# Target band gap: a search among crystals that contain aluminium

Search over 13 crystals that contain aluminium. Target band gap: 0.44 eV within 0.06 eV. Each candidate is a separate PBE calculation in GPAW. For each candidate, the mean nearest-neighbour distance is already known from earlier calculations. The values are:

| candidate | structure | mean nearest-neighbour distance (Å) |
|---|---|---|
| Al3Ga2InSb6 | P31m | 2.700 |
| YAl2N3 | Pmmm | 2.156 |
| Lu2Al3Fe | R-3m | 2.803 |
| Ta6AlSi | Pm-3 | 2.650 |
| AlIn3P4 | Cm | 2.476 |
| Ga3AlAs4 | Amm2 | 2.490 |
| Al2GaAs2P | P1 | 2.435 |
| TiTaAl3Ag | Amm2 | 2.756 |
| Sc2AlInN4 | P4/mmm | 2.117 |
| AlH3 | Fd-3m | 1.723 |
| ScAl2 | cubic Laves | 2.837 |
| Al2InBSb4 | P3m1 | 2.567 |
| Al2CuAg | Heusler | 2.705 |

The search relies on earlier results for crystals that contain aluminium. In these, the band gap is mostly smaller where the mean nearest-neighbour distance is larger.

The search starts with Al2InBSb4, which gives 0.00 eV.

The value is too low, so the search moves to a smaller mean nearest-neighbour distance. Al2GaAs2P has 2.435 Å, and its result is 1.45 eV.

A straight line through the last two results puts the target at a mean nearest-neighbour distance of about 2.527 Å. Ga3AlAs4 comes nearest among those left, at 2.490 Å. It gives 0.44 eV.

The target was 0.44 eV. This crystal meets it. No further candidates are needed.